We want to find the biaxial strain in the (0001) plane at which the band gap of ZrIN (R-3m) reaches 0.58 eV, within 0.01 eV. To answer this, we run rev-vdW-DF2 calculations in CP2K 2026.2. For this question, results are available only for -1.5, -1, -0.5 and 0 %.

The first run, at 0 %, gives 0.68 eV.

Too high at the first, end-of-range setting. That leaves settings on one side only. The next, -1 %, gives 0.61 eV.

Fitting a straight line to the last two points, we expect the target at roughly -1.43 %. The closest available choice, -1.5 %, yields 0.58 eV.

So -1.5 % is the answer, with a value of 0.58 eV. We needed three runs to reach it.